### Searching crystals of three elements for a chosen minimum direct gap

Among 11 crystals of three elements, we look for one whose minimum direct gap is 4.5 eV, give or take 0.2 eV, using B3LYP in the unnamed plane-wave code to calculate one candidate after another. These calculations start from structures that had already been relaxed with PBEsol. What is known in advance is the mean atomic mass of each candidate, given in the following table.

<table>
<tr><th>candidate</th><th>mean atomic mass (u)</th></tr>
<tr><td>YGaN2 (R-3m)</td><td>46.7</td></tr>
<tr><td>ScAlN2 (C2/m)</td><td>25.0</td></tr>
<tr><td>CdHg4S5 (I-4m2)</td><td>107.5</td></tr>
<tr><td>Ga4As3P (Amm2)</td><td>66.8</td></tr>
<tr><td>MgHg4S5 (I-4m2)</td><td>98.7</td></tr>
<tr><td>NaCoO2 (R-3m)</td><td>28.5</td></tr>
<tr><td>ZrSi3O8 (Cmmm)</td><td>25.3</td></tr>
<tr><td>NaAgSe (P4/nmm)</td><td>69.9</td></tr>
<tr><td>Zn3PbS4 (P3m1)</td><td>66.4</td></tr>
<tr><td>ZnCdO2 (P3m1)</td><td>52.4</td></tr>
<tr><td>GaPO4 (C222_1)</td><td>27.4</td></tr>
</table>

The search is guided by earlier results for crystals of three elements, in which a higher mean atomic mass usually came with a smaller minimum direct gap.

Calculated first, YGaN2 yields a minimum direct gap of 3.5 eV. That is too low, so the next candidate should have a lower mean atomic mass: GaPO4, at 27.4 u. It gives 6.8 eV. The result is too high. Aiming lower, we pick a candidate with a higher mean atomic mass, namely NaCoO2 with 28.5 u, and obtain 4.4 eV. This is the crystal the search was looking for, found after three runs.